Among 16 crystals that contain indium, I want one whose effective hole mass is 1.073 mₑ, within 0.040 mₑ. I run r2SCAN+rVV10 in the unnamed code, one candidate after another.

From previous calculations, the candidates have the following minimum direct gaps:

| candidate | structure | minimum direct gap (eV) |
|---|---|---|
| Ga3InTeSe3 | P3m1 | 0.8 |
| InTe | P6_3/mmc | 0.8 |
| In6SbAs2P3 | P31m | 0.3 |
| Al3GaInP5 | R3m | 1.7 |
| In8TeSe6S | P3m1 | 0.7 |
| GaInS2 | P6_3mc | 1.5 |
| Ca2TaInO6 | P4/mmm | 3.3 |
| In5As3P2 | R3m | 0.4 |
| In6Se5S | Cm | 0.9 |
| Ga3InSe4 | P3m1 | 1.1 |
| GaInSe2 | P6_3mc | 0.9 |
| In3As2P | Imm2 | 0.4 |
| Y3GaInN5 | R3m | 1.9 |
| InS | C2/m | 1.9 |
| ScInO3 | R-3 | 4.1 |
| InB2N3 | Fmm2 | 3.5 |

My choice follows earlier results for crystals that contain indium, in which the effective hole mass is mostly larger where the minimum direct gap is larger.

1. GaInSe2 comes first. It gives 0.247 mₑ.
2. Below target. The next choice is Ca2TaInO6, with a larger minimum direct gap of 3.3 eV, giving 0.629 mₑ.
3. That is below the target. Next is ScInO3, with a larger minimum direct gap of 4.1 eV. Result: 1.838 mₑ.
4. Linear estimate: the target lies near a minimum direct gap of 3.6 eV. The closest remaining candidate is InB2N3 (3.5 eV), which gives 1.074 mₑ.

This crystal meets the target. Done after four runs.